**Which biaxial strain in the (001) plane brings KF (rock salt) to the target band gap?**

At which biaxial strain in the (001) plane does the band gap of KF (rock salt) come to 6.17 eV, within 0.02 eV? We answer this with PW91 calculations in SIESTA 5.4.2. We can only run the calculation at -1.5, 0, +1.5 and +3 %.

At 0 %, the first run gives 6.05 eV.

We are below the target but do not yet know which way to go, so we also run at -1.5 %. That gives 6.16 eV. That is within the tolerance, so the search stops here.